# Which of the crystals of space group I4/mmm that contain molybdenum has the shear modulus we are after

The question was which of 10 crystals of space group I4/mmm that contain molybdenum has a shear modulus of 80.43 GPa, within 3.00 GPa. I calculated the shear modulus one candidate at a time with PET-OMAD-S in UPET 0.3.1. For each candidate, the mean nearest-neighbour distance is known from previous calculations:

```
candidate	mean nearest-neighbour distance (Å)
W4Mo3	2.722
MoGe2	2.666
Ti2MoCN2	2.106
TiMo2	2.678
WMo2	2.717
W2Mo	2.725
TaWMo10	2.713
TaMo2	2.725
NbMo2	2.727
VMo4Si10	2.563
```

Among crystals of space group I4/mmm that contain molybdenum, a larger mean nearest-neighbour distance has mostly gone with a lower shear modulus in earlier results. That steered which candidate I picked next. The first candidate was MoGe2, and its shear modulus came out as 126.14 GPa. Too high, so I picked W2Mo, whose mean nearest-neighbour distance of 2.725 Å is larger. Its result was 111.83 GPa. The value was above the target. Going to a larger mean nearest-neighbour distance meant NbMo2, at 2.727 Å, which gave 79.21 GPa. This one fits, and the search ended after three runs.